At which share of Zn replaced by Hg does the longitudinal speed of sound of ZnTe (zinc blende) come to 2.844 km/s, within 0.060 km/s? This was determined from PET-OMAD-S calculations in UPET 0.3.1. It should be kept in mind that calculations are possible at 0, 25, 50, 75 and 100 % and at no other settings.

Starting at 100 %, the result is 2.502 km/s. 75 % was taken next, giving 2.881 km/s. This follows because the first run, made at an extreme setting, was too low, so only settings on one side were left. That lies within the tolerance, and no further runs were needed. If the runs are interpolated, exactly 2.844 km/s corresponds to about 77.4 %.